We now use MACE 0.3.16 and MACE-MPA-0 to find out at what biaxial strain in the (001) plane the strain normal to the plane of GaNi2As (Pmc2_1) comes to 2.18 %, allowing a tolerance of 0.20 %. We are limited to a fixed set of settings here, namely -2, -1, +1 and +2 %, so no other values can be chosen.

The first run, at +2 %, gives −1.98 %. With the value currently too low, we can use the fact that a crystal that is stretched in a plane usually gets thinner across it. This points us to +1 %, which gives −1.03 %. Using a linear estimate based on the last two runs, the target should lie at about −2.4 %. We try −2 %, the nearest available setting, which gives 2.32 %. That falls within the tolerance, and the search is complete.

To sum up, the following table gathers the runs described so far, listed in the order in which they were done.

| strain (%) | normal strain (%) |
|---|---|
| 2 | −1.98 |
| 1 | −1.03 |
| −2 | 2.32 |